A screen of crystals of space group Ama2 that contain oxygen for a chosen mean nearest-neighbour distance

We sought, among 8 crystals of space group Ama2 that contain oxygen, one with a mean nearest-neighbour distance of 1.6001 Å, within 0.0200 Å. The mean nearest-neighbour distance was calculated for one candidate at a time, using r2SCAN in VASP. For every candidate, the mean atomic mass is available beforehand, as listed below.

| candidate | mean atomic mass (u) |
|---|---|
| In2PbO4 | 71.5 |
| La2YNbO7 | 52.0 |
| GaCd2AgO4 | 58.3 |
| BaMgSe2O7 | 39.2 |
| CaCO3 | 20.0 |
| Ag2GePbO4 | 69.9 |
| BaMgS2O7 | 30.7 |
| BaMgTe2O7 | 48.1 |

The choice of the next candidate was based on earlier results for crystals of space group Ama2 that contain oxygen, in which a higher mean atomic mass mostly accompanies a larger mean nearest-neighbour distance. The first candidate, La2YNbO7, gives a mean nearest-neighbour distance of 2.1186 Å. Being too high, the value calls for a lower mean atomic mass. For CaCO3, with 20.0 u, the result is 1.5031 Å. Following the linear estimate of about 25.0 u for the mean atomic mass, the next candidate was BaMgS2O7 (30.7 u), which yields 1.7148 Å. With the results in hand and the search rule applied, the wanted crystal is expected to have a mean atomic mass between 20.0 u and 30.7 u. Among the candidates not yet tried, none lies in that range, and the search therefore ends here. The closest value was found for CaCO3, namely 1.5031 Å.